This search looks for a crystal with a surface energy of 1.58 J/m², within 0.06 J/m², among 15 films that contain ruthenium. Each candidate is calculated separately with MACE-MPA-0 as implemented in MACE. The candidates and their mean nearest-neighbour distance, known from earlier calculations, are as follows.

```
candidate	crystal structure	film	mean nearest-neighbour distance (Å)
CoRuSiGe(001)	P2_1	4.7 Å	2.312
NiPtRu2(110)	P4mm	7.6 Å	2.547
ThRu2Ge2(100)	I4/mmm	4.2 Å	2.451
TiNbRu2(110)	P4/mmm	6.5 Å	2.663
NbAlRu2(110)	P4/mmm	6.5 Å	2.639
NiRuGe2(100)	P2_1	4.8 Å	2.473
RuGe(001)	P2_13	7.2 Å	2.525
ZrRu(110)	CsCl type	9.1 Å	2.767
NiRu3(110)	Cmc2_1	13.5 Å	2.571
RuAsN(100)	Pmn2_1	7.1 Å	1.939
RhRu(11-20)	R-3m	4.0 Å	2.575
RuO2(110)	I4_1/amd	5.4 Å	1.884
LiCrRu2(110)	Heusler	8.2 Å	2.456
Ru2SiGe(001)	P2_1	14.5 Å	2.408
Al2CuRu(110)	Cmme	6.4 Å	2.529
```

The selection relies on a trend seen in earlier results for films that contain ruthenium: a larger mean nearest-neighbour distance mostly accompanies a higher surface energy. For the first candidate, NiRuGe2(100), the surface energy comes out as 1.21 J/m². The result is too low. The next candidate therefore has a larger mean nearest-neighbour distance: NbAlRu2(110), at 2.639 Å, which gives 2.10 J/m². A linear estimate from the last two results puts the target near a mean nearest-neighbour distance of 2.542 Å. The nearest remaining candidate is NiPtRu2(110) (2.547 Å), which yields 2.40 J/m². For NiPtRu2(110), the result departs from the target instead of approaching it. This indicates that the mean nearest-neighbour distance does not account for everything. The search continues nonetheless. Since the value exceeds the target, the search moves to a smaller mean nearest-neighbour distance and takes RuGe(001) (2.525 Å). Its result is 1.64 J/m². This lies within the tolerance, which identifies this crystal as the one sought.